Calculations with G0W0@r2SCAN in VASP were used to determine the pressure for which Ga8Se5S3 (P3m1) reaches a minimum direct gap of 2.337 eV, within 0.004 eV. Before the calculations, the structures were relaxed with a different method, HSE06+D3. The available runs are restricted to 0, 0.5, 1 and 2 GPa, and intermediate settings were not computed.

The search began at 0 GPa, where the value is 2.403 eV. With the first run at an extreme setting giving too high a value, there was only one way to go, and 0.5 GPa was run next, giving 2.354 eV. The change was in the right direction but too small, and the next run, at 1 GPa, goes further. It gives 2.337 eV. This meets the target: at 1 GPa the value is 2.337 eV, after three runs in total.

For reference, the runs just described are summarised below in the order in which they were performed.

| pressure (GPa) | minimum direct gap (eV) |
|---|---|
| 0 | 2.403 |
| 0.5 | 2.354 |
| 1 | 2.337 |